The aim is to identify, from 13 crystals of space group P-4m2, a crystal whose maximum zone-centre phonon frequency without LO shift equals 623.0 cm⁻¹ with a tolerance of 20.0 cm⁻¹. Candidates are calculated one after another with MACE-MPA-0+D3(BJ) in MACE.

For each candidate, the mean nearest-neighbour distance is already available from earlier calculations and is reported below.

```
candidate,mean nearest-neighbour distance (Å)
AlInP2,2.4232
Hg2TeSe,2.7356
LuNbO4,2.1089
CaZnO2,2.0833
ScNbO4,2.0323
Al3BP2N2,1.9455
YGaN2,2.0730
InAlSb2,2.7049
Zr3GeO8,2.0226
Zr2Hf4SiGeO16,1.8737
ZnCdTe2,2.7064
Zn2TeSe,2.5232
ZrGeO4,1.9561
```

Previous results for crystals of space group P-4m2 reveal an inverse correlation: those with a larger mean nearest-neighbour distance mostly exhibit a lower maximum zone-centre phonon frequency without LO shift. This informs the order of evaluation.

Zn2TeSe is calculated first and gives 195.0 cm⁻¹. The result is below the target, so Al3BP2N2, with a smaller mean nearest-neighbour distance of 1.9455 Å, is calculated next and gives 640.1 cm⁻¹. This crystal thus satisfies the target, and the search ends after two runs in total.